## Data on Zn4CdTe5 (I-4m2): pressure and the resulting lattice parameter a

At which pressure does the lattice parameter a of Zn4CdTe5 (I-4m2) come to 4.31 Å, within 0.01 Å? Calculations with PBE+D4 in CP2K are used to answer this. Calculations are available only at the following settings: 0, 2, 4 and 6 GPa.

Starting at 0 GPa, the result is 4.38 Å.

As the result to date is too high, and because pressure usually shortens the lattice parameters, the search moves to 2 GPa. This gives 4.32 Å. This is within the tolerance, and the search ends after two runs.